Which of 10 films that contain zinc has an ionisation energy of 5.11 eV, within 0.03 eV? We calculate the ionisation energy with PBE in Quantum ESPRESSO, one candidate at a time. From earlier calculations, the band gap of each candidate is known:

| candidate | crystal structure | film | band gap (eV) |
|---|---|---|---|
| ZnSe(110) | zinc blende | 6.1 Å | 1.9 |
| Ba3ZnP2S(110) | P4/mmm | 16.5 Å | 0.4 |
| ZnCd3Te2Se2(010) | Cm | 11.1 Å | 1.3 |
| ZnS(10-10) | – | 13 Å, S at the surface | 2.2 |
| Zn5TeS4(100) | I-4m2 | 7.9 Å | 1.4 |
| ZnCdTe2(11-20) | P3m1 | 9.0 Å | 1.7 |
| ZnTe(11-20) | wurtzite | 4.4 Å | 2.7 |
| Zn4CdTeS4(010) | R3m | 6.0 Å | 1.9 |
| MgZnO2(010) | C2/m | 7.6 Å | 0.8 |
| MgZn4Te4Se(100) | Imm2 | 8.7 Å | 1.6 |

Earlier results for films that contain zinc show that a larger band gap mostly goes with a higher ionisation energy. This guides the choice.

The first candidate is MgZn4Te4Se(100). Its ionisation energy comes out at 5.37 eV. Above the target. Next candidate: Zn5TeS4(100), with a smaller band gap of 1.4 eV. Result: 5.09 eV. This is the crystal we wanted. It took two runs.